Here is how I searched 12 crystals that contain nitrogen for a minimum direct gap of 4.63 eV, to within 0.10 eV. Each candidate was calculated separately with WC in SIESTA. Before these calculations I had relaxed the crystal structures with PBEsol.

These are the candidates, each with its known mean atomic mass:

| candidate | mean atomic mass (u) |
|---|---|
| Si3Ge2SnN8 (C2) | 32.88 |
| Y2ScInN4 (R3m) | 49.20 |
| Ga2CdGeN4 (I-4) | 47.56 |
| YSc3InN5 (R3m) | 40.86 |
| Y3AlN4 (P3m1) | 43.72 |
| ScGaN2 (R-3m) | 35.67 |
| GaAlN2 (R-3m) | 31.18 |
| LaTaN2O (Fmmm) | 72.77 |
| Sc2AlInN4 (P2/m) | 35.97 |
| SiGeN2O (P2_1) | 28.95 |
| Si3N4 (P31c) | 20.04 |
| ScAlN2 (R-3m) | 24.99 |

Earlier results for crystals that contain nitrogen show that those with a higher mean atomic mass mostly have a smaller minimum direct gap, so I used that to guide my choice. I started with ScAlN2, whose minimum direct gap came out at 2.50 eV. That was too low. I tried Si3N4 next, with a mean atomic mass of 20.04 u, which is lower, and found 4.56 eV. That makes this the crystal I was after, matching 4.63 eV closely enough.